Using VASP and PBEsol, a series of runs was performed on Sr2ZrTiO6 (Amm2) to locate the pressure at which its volume per atom equals 12.83 Å³ within 0.03 Å³. The setting may take the values 0, 2, 4 and 6 GPa and no others.

At 0 GPa, the initial calculation yields 13.18 Å³. The result up to this point is too high. Given that pressure lowers the volume per atom, the setting 2 GPa is taken next, and it gives 13.00 Å³. According to a straight line through the last two values, the target should be met at roughly 3.9 GPa. The run at 4 GPa, the nearest setting available, gives 12.83 Å³. The result is within the tolerance, so no further runs are needed. The search required three runs in total.